# Screening of crystals of space group R3m for a prescribed minimum optical phonon frequency

Sought is the crystal among 10 crystals of space group R3m with a minimum optical phonon frequency of 49 cm⁻¹, within 3 cm⁻¹. The minimum optical phonon frequency is calculated one candidate at a time with PET-OMat-S in UPET.

From previous calculations, the bulk modulus is available for each candidate. These values are given below.

```
candidate    bulk modulus (GPa)
Y2Pd2BiSb                  82.3
MnAlSbS                    47.9
NiAgAsCl                   61.0
Al3In4As4P3                60.3
TiCoNiSi3                 151.4
AlGa2In2Sb5                41.5
TiSi4C5                   192.4
ScAlAs2                    57.4
Co2NiRuSi8                149.8
Al4SbAsP2                  65.7
```

In choosing among the candidates, use is made of the observation that, for crystals of space group R3m, a higher bulk modulus mostly goes with a higher minimum optical phonon frequency.

Al3In4As4P3 is calculated first, giving 31 cm⁻¹. Too low. A higher bulk modulus is chosen next, that of Y2Pd2BiSb (82.3 GPa), which yields 68 cm⁻¹. From a straight line through the two latest results, a bulk modulus of about 71.0 GPa is expected. Of the remaining crystals, Al4SbAsP2 (65.7 GPa) is nearest, giving 49 cm⁻¹. This matches 49 cm⁻¹ within the tolerance, so the search is concluded with this crystal.